**Matching a wanted elastic constant C13 within a set of crystals of space group R3m**

Which of 8 crystals of space group R3m has an elastic constant C13 of 130.1 GPa, within 3.0 GPa? The elastic constant C13 is calculated for one candidate at a time, with PET-OMat-S in UPET.

The volume per atom of every candidate is known from earlier calculations. We list them below.

| candidate | volume per atom (Å³) |
|---|---|
| Mn2CoAuSb2 | 19.2 |
| NiAgAsCl | 18.5 |
| Ni2SeS | 14.9 |
| ZnSnTeSe | 31.9 |
| VAlSiC | 12.0 |
| Sc2AlIn2N5 | 11.5 |
| NbSiCN | 9.7 |
| TiWSiC | 13.1 |

For crystals of space group R3m, earlier results link the volume per atom and the elastic constant C13. A larger volume per atom mostly means a lower elastic constant C13. The choice of candidates follows this rule.

The first candidate is Sc2AlIn2N5. Its elastic constant C13 comes out at 85.2 GPa. The result is below the target. The next choice is NbSiCN, with a smaller volume per atom of 9.7 Å³. It gives 129.6 GPa. The result is close enough to the target of 130.1 GPa. This crystal is the answer, found after two runs.